This search covers 15 crystals of the Cu3Au type. The target is a transverse speed of sound of 2.485 km/s, with a tolerance of 0.050 km/s, and I calculate the candidates singly with PBE in Quantum ESPRESSO 7.5. Earlier calculations already provide the mean nearest-neighbour distance of each candidate. I list these values here.

<table>
<tr><th>candidate</th><th>mean nearest-neighbour distance (Å)</th></tr>
<tr><td>FePd3</td><td>2.7515</td></tr>
<tr><td>Li3Cu</td><td>2.7765</td></tr>
<tr><td>MnZn3</td><td>2.6912</td></tr>
<tr><td>AgMo3</td><td>2.8253</td></tr>
<tr><td>PdPt3</td><td>2.7970</td></tr>
<tr><td>VZn3</td><td>2.7003</td></tr>
<tr><td>Pt3Sn</td><td>2.8711</td></tr>
<tr><td>ZrCd3</td><td>3.1265</td></tr>
<tr><td>ZnAu3</td><td>2.8932</td></tr>
<tr><td>ZrIr3</td><td>2.8119</td></tr>
<tr><td>NiPd3</td><td>2.7288</td></tr>
<tr><td>Pd3Sn</td><td>2.8586</td></tr>
<tr><td>CuPd3</td><td>2.7412</td></tr>
<tr><td>ScGa3</td><td>2.9122</td></tr>
<tr><td>LaSn3</td><td>3.4041</td></tr>
</table>

Earlier results for crystals of the Cu3Au type indicate that the transverse speed of sound tends to be lower when the mean nearest-neighbour distance is larger, so I chose candidates with this in mind. First I calculated ZnAu3, and the transverse speed of sound is 1.057 km/s. Since the result is too low, I moved to MnZn3, whose mean nearest-neighbour distance is smaller at 2.6912 Å. The result is 2.511 km/s. With this result, I have found the crystal I was looking for, after two runs.